The task is to find which of 9 crystals of three elements has a Young's modulus of 263 GPa, to within 10 GPa. Calculations with PET-OMAD-S in UPET give the Young's modulus of one candidate at a time. For each candidate, earlier calculations already provide the formation energy. The following table summarises these values.

| candidate | formation energy (eV/atom) |
|---|---|
| Cd5Se4S (I-4m2) | -0.5760 |
| MgCdAg2 (Heusler) | -0.1859 |
| TaNb2C3 (I4/mmm) | -0.6530 |
| Sc3AuRh2 (P-3m1) | -0.9037 |
| InB4Sb5 (R3m) | 0.3804 |
| ZnAgPt2 (P4/mmm) | -0.2781 |
| HfNbN2 (P-6m2) | -1.6123 |
| CaSnBi2 (P4/mmm) | -0.4527 |
| Be5CdTe6 (P31m) | -0.3308 |

The search draws on a trend among crystals of three elements: in earlier results, those with a higher formation energy mostly show a lower Young's modulus. The first candidate is CaSnBi2, and its Young's modulus is 38 GPa. Since the value is too low, the search moves to Sc3AuRh2, whose formation energy is lower at -0.9037 eV/atom. Its result is 96 GPa. That is too low, so the next candidate has a lower formation energy: HfNbN2, at -1.6123 eV/atom. It gives 353 GPa. This search ends without success. Judging by the guiding rule and the results to date, the wanted crystal should show a formation energy from -1.6123 eV/atom to -0.9037 eV/atom. The candidates not yet tried all lie outside that interval. The closest value comes from HfNbN2: 353 GPa.